We want a lattice parameter c of 11.03 Å for HfSi4GeO12 (C2), within 0.03 Å. The setting to change is the pressure. All runs are PBEsol calculations in GPAW 26.7.0. Only a fixed set of settings can be used. These are 0, 3, 6 and 9 GPa.

The first run, at 0 GPa, gives 11.29 Å. So far the result is too high. Because pressure usually shortens the lattice parameters, the next setting is 3 GPa. It gives 11.02 Å. The value matches 11.03 Å within the tolerance, and no further run is needed.